# Searching among sodium-doped crystals for a chosen change in volume per atom

Suppose we need a crystal with a change in volume per atom of 0.650 %, within 0.090 %, from a set of 14 sodium-doped crystals. Calculations with PBEsol in VASP are done for one candidate after another. For each candidate the distance to the site's neighbours is already known from earlier calculations. These values are collected below.

```
candidate	crystal structure	defect	mean distance to neighbours (Å)
K3Au3Sb2	R-3m	Na-doped, cell of 32 atoms	3.57
Pb6Te5Se	P-3m1	Na-doped, cell of 36 atoms	3.16
ZrTiMoSi6	P2	Na-doped, cell of 36 atoms	2.73
InCuSe2	I-42d	Na-doped, cell of 32 atoms	2.73
Ba2TiMnO6	Fm-3m	Na-doped, cell of 40 atoms	2.75
KLaTi2O6	Pmm2	Na-doped, cell of 40 atoms	2.81
BaO2	I4/mmm	Na-doped, cell of 24 atoms	2.71
InP	zinc blende	Na-doped, cell of 32 atoms	2.69
MgAlInO4	R3m	Na-doped, cell of 28 atoms	2.15
SrF2	fluorite	Na-doped, cell of 24 atoms	2.52
Mg2OsH6	Fm-3m	Na-doped, cell of 72 atoms	2.38
Ba2ZrHfO6	P4/mmm	Na-doped, cell of 30 atoms	2.99
ZrHfCN	R3m	Na-doped, cell of 28 atoms	2.39
K3TaO8	I-42m	Na-doped, cell of 24 atoms	2.70
```

For sodium-doped crystals, a larger distance to the site's neighbours mostly goes with a smaller change in volume per atom, as earlier results show. We use this to choose among the candidates.

A first calculation for Na-doped K3Au3Sb2 yields a change in volume per atom of −0.956 %.

The value lies below the target, so the next candidate should have a smaller distance to the site's neighbours. We choose Na-doped Ba2ZrHfO6 (2.99 Å) and obtain −0.498 %.

This is too low, so we turn to a crystal with a smaller distance to the site's neighbours: Na-doped InP, with 2.69 Å. It gives 0.711 %.

This is the crystal that was sought, so the search ends here.